**Search over pressure for a chosen lattice parameter c of TiSiPb2O6 (P4/mmm)**

Target: a lattice parameter c of 3.95 Å for TiSiPb2O6 (P4/mmm), within 0.01 Å. Setting varied: pressure. Each run is calculated with PBE in VASP 6.6.1. Calculations can be performed at 0, 2.5, 5 and 7.5 GPa only.

Starting at 5 GPa, the run returns 3.90 Å.

0 GPa is chosen next because the value is too low and pressure usually shortens the lattice parameters. The calculation returns 3.94 Å.

The result matches the target 3.95 Å within the tolerance, so no further runs are needed.